### Looking through crystals that contain indium for the target bulk modulus

This search covers 10 crystals that contain indium. The aim is a bulk modulus of 181.1 GPa, within 5.0 GPa, calculated with SevenNet-0 in SevenNet, one crystal after another.

Earlier calculations supply the volume per atom of the candidates. They appear in the following table.

| candidate | volume per atom (Å³) |
|---|---|
| Y3ScIn4O12 (R3) | 13.77 |
| AlGaIn2O6 (P-6m2) | 11.62 |
| Y3InP2N2 (P4/mmm) | 19.22 |
| Ti2InN3 (P-3m1) | 10.66 |
| Sc4GaInBi2N8 (Cmmm) | 12.81 |
| In2BiAs (P-4m2) | 34.69 |
| AlInS3 (R3c) | 19.83 |
| Al3InSn2O8 (Cm) | 13.87 |
| ZrTiInN (P-6m2) | 16.06 |
| In5As3P2 (R3m) | 28.17 |

Among crystals that contain indium, a larger volume per atom mostly goes with a lower bulk modulus, according to earlier results. The search uses this to pick candidates.

Starting candidate Ti2InN3. Result: 258.7 GPa.

Too high. We pick Y3InP2N2 with a larger volume per atom of 19.22 Å³ and obtain 107.1 GPa.

The linear estimate from the last two results points to a volume per atom near 15.04 Å³. The closest remaining candidate is ZrTiInN, at 16.06 Å³. Result: 141.3 GPa.

From the last two results, a straight line places the target at a volume per atom of about 12.38 Å³. Sc4GaInBi2N8, with 12.81 Å³, lies closest and yields 183.7 GPa.

That matches 181.1 GPa, and the search ends with this crystal after four runs.